### Setting the volume per atom of ZnTe (zinc blende) by variation of pressure

Calculations (PET-OMat-S+D3(BJ), UPET 0.3.1) are used to find at which pressure the volume per atom of ZnTe (zinc blende) equals 26.3 Å³, to within 0.1 Å³. No settings other than 0, 1, 2 and 4 GPa can be run.

Starting at 0 GPa, a value of 28.2 Å³ is found. Because pressure lowers the volume per atom, and the value obtained so far is too high, the search was moved to 2 GPa. This run gave 27.1 Å³. By a straight line through the two latest results, the target lies at about 3.5 GPa. The run at 4 GPa, nearest to it, gives 26.3 Å³. The result lies within the tolerance of the target, so the search was ended after three runs.